Using PBEsol in CP2K 2026.2, I looked for the strain along [010] under uniaxial stress at which the volume per atom of BaZrGe2 (Pmn2_1) equals 23.96 Å³ to within 0.02 Å³. The settings available to me were limited to -2, -1, 0, +1 and +2 %.

My first run, at 0 %, gives 24.14 Å³. So far the value was too high. It is well established that stretching a crystal usually gives it more volume, so the next setting to try was -1 %, and it gave 24.05 Å³.

A straight line through the last two runs reaches the target at about -2.0 %. The nearest setting available is -2 %, and it gives 23.97 Å³. This falls within the tolerance, and I stopped there.